# Dependence of the density of WMoSe2S2 (P-6m2) on biaxial strain in the (0001) plane

This section locates, by GFN1-xTB calculations in tblite 0.8.0, the biaxial strain in the (0001) plane for which the density of WMoSe2S2 (P-6m2) equals 7.735 g/cm³ within 0.010 g/cm³. Calculations are available only at -0.75, 0, +0.75 and +1.5 %.

The first run, at 0 %, gives 7.629 g/cm³.

It is known that stretching a crystal usually lowers its density. As the result was too low, the search moved to -0.75 % and obtained 7.729 g/cm³. With this, the search for 7.735 g/cm³ is complete after two runs.